Question: which of 14 crystals that contain antimony has a mean nearest-neighbour distance of 2.462 Å, within 0.040 Å? We calculate the mean nearest-neighbour distance one candidate at a time, using PBE in Quantum ESPRESSO.

Known values of mean atomic mass for the candidates:

```
candidate,structure,mean atomic mass (u)
Al3GaSbAs2P,Amm2,56.66
TaSbO5,Amm2,54.67
ZnAlCuSb2,Pmmm,79.89
In2SbP,R3m,95.59
Cs3SbAsBr9,P3m1,93.90
BiSb,rock salt,165.37
Al4SbAsP2,Amm2,45.82
GaInSbN,R3m,80.08
Bi7Sb,R3m,198.08
Al4SbPN2,Pm,36.08
AlSb,P6_3/mmc,74.37
Ga6InSb7,R3m,98.96
SrHfCu2Sb4,P4mm,110.03
LiCu2SbI6,P4/m,101.72
```

We pick candidates using earlier results for crystals that contain antimony. In that group, mean atomic masses and mean nearest-neighbour distances mostly rise together. The first candidate is BiSb. Its mean nearest-neighbour distance comes out as 3.193 Å. The result is above the target. The next candidate should have a lower mean atomic mass. We take ZnAlCuSb2, whose mean atomic mass is 79.89 u, and get 2.693 Å. The last two results suggest, by a straight line, a mean atomic mass of about 40.40 u. Among those left, Al4SbPN2 is nearest with 36.08 u. It yields 2.079 Å. A linear estimate from the last two points suggests a mean atomic mass near 63.41 u. The closest remaining crystal is Al3GaSbAs2P, at 56.66 u. The result is 2.465 Å. This crystal matches the target within the tolerance. The search is done.